# Reaching a chosen density in BaSrNb2O6 (P4/mmm) by adjusting the biaxial strain in the (100) plane

The target is a density of 5.83 g/cm³ (within 0.01 g/cm³) for BaSrNb2O6 (P4/mmm). Calculations with SevenNet-l3i5 in SevenNet locate the required biaxial strain in the (100) plane. Within this study, simulations are restricted to 0, +1, +2 and +3 %.

The first run, at 0 %, gives 6.00 g/cm³. Because stretching a crystal usually lowers its density, a result that is too high points to +1 % as the next setting. This run gives 5.92 g/cm³. The linear estimate from the last two runs is about +2.1 %. At +2 %, nearest to it, the result is 5.83 g/cm³. The result agrees with the target of 5.83 g/cm³ within the tolerance, and the search is complete.